To identify which of 8 crystals that contain sodium had a volume per atom of 11.208 Å³ within 0.400 Å³, the candidates were calculated individually with PBE+D4 in the unnamed plane-wave code.

Values of the mean atomic mass, already known for every candidate, are given in the table below.

| candidate | structure | mean atomic mass (u) |
|---|---|---|
| Na2Te | P6_3/mmc | 57.86 |
| CsNaH2O2 | Pm | 31.65 |
| CsRbNa2H4O4 | Cm | 27.70 |
| Na2S | P6_3/mmc | 26.01 |
| RbNaH2O2 | Pm | 23.75 |
| NaCuH2O2 | C2 | 20.09 |
| Na2O | P6_3/mmc | 20.66 |
| Na2Se | P6_3/mmc | 41.65 |

In earlier results for crystals that contain sodium, crystals whose mean atomic mass was higher mostly also had a larger volume per atom. Candidates were chosen with this in mind.

The search began with RbNaH2O2, which gave a volume per atom of 16.622 Å³.

As the value exceeded the target, the next candidate was NaCuH2O2, whose mean atomic mass was lower at 20.09 u. The result was 11.352 Å³.

With this result the search was complete, as the crystal met the target.